Calculations with MACE-MPA-0 in MACE are used to find which of 12 crystals of four elements reaches a Debye temperature of 612.4 K, within 10.0 K. We go through the candidates one by one.

Earlier calculations provide a useful starting point. The table lists the volume per atom of every candidate.

| candidate | structure | volume per atom (Å³) |
|---|---|---|
| Ti2NbSi4Ge2 | C222 | 14.78 |
| Na3NbH6O7 | R3 | 10.50 |
| Ni2Ru5Si2Ge2 | P3m1 | 13.71 |
| BaSr2Nb3O9 | P-3m1 | 13.81 |
| ZrPbSeO2 | P4/mmm | 19.76 |
| TaCrMo2N4 | P3m1 | 9.97 |
| NaLaPb2O6 | P4/mmm | 15.33 |
| Ga4Sb2AsP | Pm | 25.72 |
| Ca4Zr3HfS12 | Pm | 22.04 |
| MnAlFeAu | F-43m | 14.06 |
| CoNi2TeO6 | R3 | 10.95 |
| Ti3Co3Si2Pb | P-62m | 14.81 |

Earlier results for crystals of four elements show that those with a larger volume per atom mostly have a lower Debye temperature. We use this to guide the choice.

Our first calculation is for ZrPbSeO2. The Debye temperature is 315.7 K. We are below the target, so the next crystal should have a smaller volume per atom. TaCrMo2N4 fits, with 9.97 Å³, and gives 621.9 K. This is within the tolerance of the target, so this crystal is the one we were looking for.